# A target volume per atom among crystals that contain aluminium

Among 10 crystals that contain aluminium, we look for one with a volume per atom of 21.484 Å³ ± 0.100 Å³. Candidates are calculated one by one with GFN1-xTB in tblite.

Known values of mean atomic mass for all candidates:

| candidate | structure | mean atomic mass (u) |
|---|---|---|
| Al2GaInSbAsP2 | Cm | 62.1 |
| Al2Ga2AsP3 | Pm | 45.2 |
| Al4GaInAs6 | P3m1 | 61.8 |
| AlGa6InP8 | Pm | 50.5 |
| Al3GaInAs5 | R3m | 64.0 |
| Al2In6AsP7 | P3m1 | 64.7 |
| AlGaAsP | Pmc2_1 | 50.7 |
| AlGa3SbAs3 | R3m | 72.8 |
| Al3AsP2 | Pmm2 | 36.3 |
| AlGa3As3N | Pmm2 | 59.4 |

In earlier results on crystals that contain aluminium, the volume per atom was mostly larger for those with a higher mean atomic mass. This trend guides the choice.

1. We begin with Al2Ga2AsP3. Its volume per atom comes out as 22.052 Å³.
2. To bring the value down, the next choice has a lower mean atomic mass: Al3AsP2, with 36.3 u, giving 21.434 Å³.

The result meets the target, so this crystal ends the search.